This search concerns BaSrBrN (R3m): which strain along [0001] under uniaxial stress gives a minimum direct gap of 2.54 eV, within 0.01 eV? Each run is an HSE06@PBE calculation in GPAW. Before these calculations, the structures were relaxed with PBEsol. We can only run the calculations at -1.2, 0, +1.2 and +2.4 %.

First setting: +2.4 %. Result: 2.69 eV.

The value from the first run, made at the extreme setting, is too high. With only one direction left, we take 0 % next. The result is 2.59 eV.

From the last two runs, a linear estimate points to −1.2 %. Rounding to the nearest available setting, we run at −1.2 % and obtain 2.54 eV.

This is within the tolerance, so the search ends here.